Matching a prescribed change in volume per atom within a set of yttrium-doped crystals

Aim: a crystal among 14 yttrium-doped crystals with a change in volume per atom of -2.2 %, within 0.2 %. Method: PBE in VASP 6.6.1, one candidate at a time. Earlier calculations give the following distance to the site's neighbours for the candidates.

| candidate | crystal structure | defect | mean distance to neighbours (Å) |
|---|---|---|---|
| HfNb3C4 | R-3m | Y-doped, cell of 32 atoms | 2.3771 |
| AlIn7N8 | Pm | Y-doped, cell of 32 atoms | 2.2254 |
| ZrNbO4 | P-4m2 | Y-doped, cell of 24 atoms | 2.2445 |
| La2O3 | P-3m1 | Y-doped, cell of 30 atoms | 2.4453 |
| LuF3 | P-3m1 | Y-doped, cell of 36 atoms | 2.2861 |
| BaSrO2 | P4/mmm | Y-doped, cell of 32 atoms | 2.3852 |
| SrCa3Mg8 | P3m1 | Y-doped, cell of 36 atoms | 3.6784 |
| ZrMo2 | cubic Laves | Y-doped, cell of 24 atoms | 3.2188 |
| HfSiC2 | R3m | Y-doped, +2.25% biaxial strain in the (0001) plane, cell of 28 atoms | 2.3075 |
| Zr2SiGeO8 | I-4 | Y-doped, cell of 24 atoms | 2.3373 |
| Ca2WMoO8 | I-4 | Y-doped, cell of 24 atoms | 2.3967 |
| Hf3GeO8 | P-43m | Y-doped, cell of 24 atoms | 2.3526 |
| SrTiO3 | cubic perovskite | Y-doped, cell of 40 atoms | 2.7012 |
| LaC2 | I4/mmm | Y-doped, cell of 24 atoms | 2.7253 |

For yttrium-doped crystals, earlier results show the distance to the site's neighbours and the change in volume per atom mostly moving in opposite directions: a larger distance to the site's neighbours, a smaller change in volume per atom. I choose the candidates with this in mind. The first candidate is Y-doped LuF3, which gives 0.9 %. The last value is too high. I continue with Y-doped LaC2, whose distance to the site's neighbours of 2.7253 Å is larger, and get -2.3 %. The result is close enough to -2.2 %, so this crystal is my answer.